**Locating a required surface energy among films with (10-10) faces that contain platinum**

Problem: 14 films with (10-10) faces that contain platinum are candidates for a surface energy of 1.958 J/m², within 0.060 J/m². We calculate them one by one with PET-OMat-S in UPET 0.3.1.

Below, mean nearest-neighbour distance for each candidate, taken from earlier calculations.

<table>
<tr><th>candidate</th><th>crystal structure</th><th>film</th><th>mean nearest-neighbour distance (Å)</th></tr>
<tr><td>PtTe(10-10)</td><td>NiAs type</td><td>3.7 Å</td><td>2.7544</td></tr>
<tr><td>Ba2SrPt3Sb3(10-10)</td><td>R32</td><td>9.1 Å</td><td>2.8205</td></tr>
<tr><td>AgPtBi2(10-10)</td><td>P-3m1</td><td>3.8 Å</td><td>2.7958</td></tr>
<tr><td>PdPt2Sn6(10-10)</td><td>P-3m1</td><td>11.8 Å</td><td>2.7656</td></tr>
<tr><td>NiPt(10-10)</td><td>R-3m</td><td>3.8 Å</td><td>2.4922</td></tr>
<tr><td>PtRh(10-10)</td><td>R-3m</td><td>5.5 Å</td><td>2.6343</td></tr>
<tr><td>PtSn(10-10)</td><td>NiAs type</td><td>7.1 Å</td><td>2.7269</td></tr>
<tr><td>CuPt(10-10)</td><td>R-3m</td><td>4.7 Å</td><td>2.5474</td></tr>
<tr><td>AuPt(10-10)</td><td>R-3m</td><td>4.9 Å</td><td>2.6788</td></tr>
<tr><td>Cu5Pt(10-10)</td><td>P-3m1</td><td>9.0 Å</td><td>2.5099</td></tr>
<tr><td>Na2Pt(10-10)</td><td>P6_3/mmc</td><td>8.5 Å</td><td>2.7940</td></tr>
<tr><td>Al3Pt2(10-10)</td><td>P-3m1</td><td>7.3 Å</td><td>2.4887</td></tr>
<tr><td>Co2PtSi6(10-10)</td><td>P-3m1</td><td>13.2 Å</td><td>2.3084</td></tr>
<tr><td>PdPtSi(10-10)</td><td>P-62m</td><td>22.4 Å</td><td>2.4369</td></tr>
</table>

For films with (10-10) faces that contain platinum, earlier results show that those with a larger mean nearest-neighbour distance mostly have a lower surface energy, so the choice follows mean nearest-neighbour distance.

Calculating Ba2SrPt3Sb3(10-10) first yields a surface energy of 0.579 J/m². This is too low, so a crystal with a smaller mean nearest-neighbour distance comes next: NiPt(10-10), with a mean nearest-neighbour distance of 2.4922 Å. It gives 1.940 J/m². This crystal meets the tolerance and ends the search.